At which pressure does the density of ZrC (rock salt) reach 7.22 g/cm³, within 0.02 g/cm³? Calculations with PET-OMAD-S in UPET 0.3.1 answer this. Only the values 0, 4, 8, 12 and 16 GPa can be sampled in the calculations.

A first run at 0 GPa yields 6.74 g/cm³. The value so far is too low. We know that pressure raises the density. The next run therefore used 8 GPa. It gave 6.98 g/cm³. From a straight line through the last two points, the target lies at about 16.0 GPa. The run at 16 GPa gives 7.21 g/cm³. The value is within the tolerance. No further runs are needed. The search took three runs.